Which of 14 crystals of space group I4/mmm that contain platinum has a density of 16.71 g/cm³, within 0.30 g/cm³? We answer this one candidate at a time. Each calculation uses PET-OMat-S in UPET 0.3.1. The table below lists the known mean atomic mass of each candidate.

\begin{tabular}{lr}
\hline
candidate & mean atomic mass (u) \\
\hline
AlCuPt2 & 120.2 \\
Cu8Pt & 78.2 \\
CuPt3 & 162.2 \\
Cd2Pt10AsP & 163.0 \\
YGa2Pt2 & 123.7 \\
Co2NiCu11Pt2 & 79.1 \\
Fe4Ni3Pt & 74.3 \\
Ni2Pt & 104.2 \\
Fe2PdPt5 & 149.2 \\
Co3Cu2Pt2 & 99.2 \\
Fe4CoPt3 & 108.4 \\
Pt5Rh3 & 160.5 \\
Ni2PdPt & 104.7 \\
Ag5AuPt6 & 158.9 \\
\hline
\end{tabular}

The choice rests on earlier results for crystals of space group I4/mmm that contain platinum. There, a higher mean atomic mass mostly comes with a higher density.

The first calculation is for Fe4Ni3Pt. It yields 10.32 g/cm³.

This is too low. So a crystal with a higher mean atomic mass comes next. That is Fe2PdPt5, with a mean atomic mass of 149.2 u. It gives 16.69 g/cm³.

That is the crystal we wanted. The search took two runs.